Calculations with PBE (GPAW 26.7.0) were used to establish which biaxial strain in the (001) plane brings the mean nearest-neighbour distance of LaAs (rock salt) to 3.057 Å, with a tolerance of 0.002 Å. At 0, +1.5, +3 and +4.5 %, and at no other setting, runs could be performed.

At 0 %, the initial value is 3.098 Å. At the outermost setting the value already exceeded the target, which leaves settings on one side only. Of these, +3 % is run next, with a result of 3.070 Å.

A linear estimate from the last two points puts the target near +4.4 %, so the next run is at +4.5 %, the closest available setting. It yields 3.056 Å. The result meets the target of 3.057 Å within the tolerance, which ends the search.